### Crystals of space group Cmmm: selecting by maximum zone-centre phonon frequency without LO shift

Question: which of 13 crystals of space group Cmmm has a maximum zone-centre phonon frequency without LO shift of 781 cm⁻¹, within 20 cm⁻¹? The maximum zone-centre phonon frequency without LO shift is calculated with LDA in the unnamed code, one candidate at a time.

We start from known values. Earlier calculations give the following mean nearest-neighbour distance for the candidates:

```
candidate  mean nearest-neighbour distance (Å)
ZrTi3O8                                   1.95
Sc3InN4                                   2.21
Al2CuIr                                   2.51
SnSiO4                                    1.82
Al2CoCu                                   2.41
ZrTiSi2                                   2.61
Sc3AlN4                                   2.15
Al2NiCu                                   2.43
TiIrO4                                    1.95
HfSnO4                                    2.06
TiTaSi2                                   2.54
Al3Fe5                                    2.39
SiGeO4                                    1.79
```

In crystals of space group Cmmm, the maximum zone-centre phonon frequency without LO shift is mostly lower where the mean nearest-neighbour distance is larger. Earlier results show this, and we use it to choose. First candidate: Al2NiCu, giving 408 cm⁻¹. Since the result is too low, the next candidate has a smaller mean nearest-neighbour distance. This is ZrTi3O8, with 1.95 Å. Its result: 811 cm⁻¹. Since the result is too high, the next candidate has a larger mean nearest-neighbour distance. This is HfSnO4, with 2.06 Å. Its result: 775 cm⁻¹. This crystal matches the target 781 cm⁻¹. The search stops after three runs.